Adjustment of the strain normal to the plane of ZrSnO3 (R3m) by biaxial strain in the (0001) plane

The following runs, performed with PBEsol in the unnamed plane-wave code, seek the biaxial strain in the (0001) plane that brings the strain normal to the plane of ZrSnO3 (R3m) to 1.110 %, with a tolerance of 0.100 %. Calculations are available only at the following settings: -1, -0.5, +0.5 and +1 %.

A first calculation at +0.5 % returns −0.554 %. So far the result is too low. It is known that a crystal that is stretched in a plane usually gets thinner across it. The search therefore moves to −1 %, which yields 1.116 %. This is close enough to the target of 1.110 % to satisfy the tolerance. The search therefore ends, having required two runs. By interpolation between the results, the setting for exactly 1.110 % is estimated at about −0.995 %.